Which of 12 crystals of space group I4mm has a maximum zone-centre phonon frequency without LO shift of 314 cm⁻¹, to within 20 cm⁻¹? To answer this, the maximum zone-centre phonon frequency without LO shift is calculated candidate by candidate with PET-OMat-S, using UPET 0.3.1.

Earlier calculations provide the bulk modulus for every candidate, and these values are collected in the table below.

\begin{tabular}{lr}
\hline
candidate & bulk modulus (GPa) \\
\hline
Ti2MoCN2 & 273.6 \\
BaCuGe3 & 58.4 \\
LaNiPtSi2 & 120.2 \\
CoNiRuSi6 & 149.6 \\
TiTaWC3 & 317.2 \\
VWSi & 215.9 \\
BaCuSn3 & 46.8 \\
HfTi3CrN5 & 250.9 \\
HfW2Si3Ge3 & 161.1 \\
ZrHfGa6 & 92.6 \\
YNbPd & 95.0 \\
TiNb2CN2 & 273.0 \\
\hline
\end{tabular}

Earlier results for crystals of space group I4mm show that those with a higher bulk modulus mostly also have a higher maximum zone-centre phonon frequency without LO shift, and this guides the choice of the next candidate.

1. For HfW2Si3Ge3, with which the search opens, the result is 388 cm⁻¹.
2. The result is above the target, so we continue with CoNiRuSi6, a candidate with a lower bulk modulus (149.6 GPa), and obtain 361 cm⁻¹.
3. Because the last result is too high, we move to LaNiPtSi2, whose bulk modulus of 120.2 GPa is lower. The calculation yields 316 cm⁻¹.

With this value inside the tolerance, the crystal sought has been found, and the search ends after three runs.